Adjustment of biaxial strain in the (001) plane to reach a specified minimum direct gap for SrCaTaGaO6 (I-4)

The biaxial strain in the (001) plane at which the minimum direct gap of SrCaTaGaO6 (I-4) reaches 4.157 eV, within 0.008 eV, is determined from PBEsol calculations performed with VASP 6.6.1. Calculations were restricted to 0, +1.2, +2.4 and +3.6 %.

The first run, at 0 %, gives 4.249 eV.

The value from the first run at an extreme setting was found to be too high, which left settings on one side only. +2.4 % was taken next and gave 4.155 eV. The target of 4.157 eV is thus met within the tolerance, and no further runs were required.